Which of 8 films that contain nickel has a work function of 4.22 eV, within 0.02 eV? To answer this, we calculate the work function of one candidate after another with r2SCAN in the unnamed code.

We begin from the values of mean nearest-neighbour distance found in earlier calculations, which are given for each candidate in the table.

| candidate | crystal structure | film | mean nearest-neighbour distance (Å) |
|---|---|---|---|
| Al2CoNi(001) | P2_1 | 4.6 Å | 2.3402 |
| FeNi(001) | Pmma | 8.6 Å | 2.4313 |
| Al3NiRu(110) | I4mm | 4.3 Å | 2.4487 |
| Al5NiCu4(010) | Cm | 4.1 Å | 2.4460 |
| NiPtSiGe(010) | P2_1/m | 7.1 Å | 2.3062 |
| NiAuSn8(010) | C222 | 11.6 Å | 2.6921 |
| NbAl5Ni2(100) | I4/mmm | 5.9 Å | 2.4656 |
| NiPdSiGe(010) | Pmn2_1 | 10.9 Å | 2.3771 |

Among films that contain nickel, a larger mean nearest-neighbour distance has mostly gone together with a smaller work function in earlier results. We use this tendency to choose among the candidates. For Al3NiRu(110), the first candidate, the work function is found to be 4.67 eV. Since the value is too high, the next candidate should have a larger mean nearest-neighbour distance. We choose NiAuSn8(010) (2.6921 Å), which gives 4.21 eV. The value is within the tolerance of the target, and this crystal is the one sought.